Using VASP with revTPSS, we search for the biaxial strain in the (0001) plane at which the density of Si5Ge2Sn (P3m1) equals 3.93 g/cm³ within 0.01 g/cm³. Calculations can only be run at the following settings: -1.6, -0.8, 0, +0.8 and +1.6 %.

Starting at 0 %, we obtain 3.84 g/cm³.

The current value is too low, and stretching a crystal usually lowers its density. This points towards −0.8 %, where the result is 3.89 g/cm³.

A straight line through the last two runs reaches the target at about −1.44 %. The nearest available setting is −1.6 %, which gives 3.93 g/cm³.

The target of 3.93 g/cm³ is met within the tolerance, and the search ends here.